Screening crystals that contain silicon for a target longitudinal speed of sound

Target: a longitudinal speed of sound of 7.81 km/s within 0.10 km/s, among 10 crystals that contain silicon. Each candidate is calculated in turn with MACE-MPA-0 in MACE.

Mean atomic mass, already known, for each candidate:

| candidate | structure | mean atomic mass (u) |
|---|---|---|
| CoNiSi | half-Heusler | 49 |
| Si4Ge4Sn3Pb | Cm | 81 |
| CdSiGeSnO7 | P1 | 40 |
| TiPtRu2Si4 | Pm | 70 |
| NiPt5SiGe3 | Amm2 | 128 |
| SiGeSn2 | P-4m2 | 85 |
| TaSi3C4 | P3m1 | 39 |
| Zn3CdSiSnO8 | R3m | 42 |
| Si5SnC6 | P3m1 | 28 |
| HfRhSi | P-62m | 103 |

Earlier results for crystals that contain silicon show that a higher mean atomic mass mostly goes with a lower longitudinal speed of sound. This guides the choice of candidates.

First candidate: NiPt5SiGe3, 4.21 km/s. Below the target, so a lower mean atomic mass is tried next. TiPtRu2Si4, at 70 u, gives 5.65 km/s. Since the result falls short, the next pick has a lower mean atomic mass: Si5SnC6 at 28 u, yielding 9.68 km/s. A straight line through the last two results gives a mean atomic mass of about 47 u. The nearest candidate left, CoNiSi with 49 u, gives 4.93 km/s. By a straight line through the last two results, the target lies near a mean atomic mass of 36 u. TaSi3C4, at 39 u, comes nearest and gives 7.75 km/s. Match found after five runs: this crystal meets 7.81 km/s within tolerance.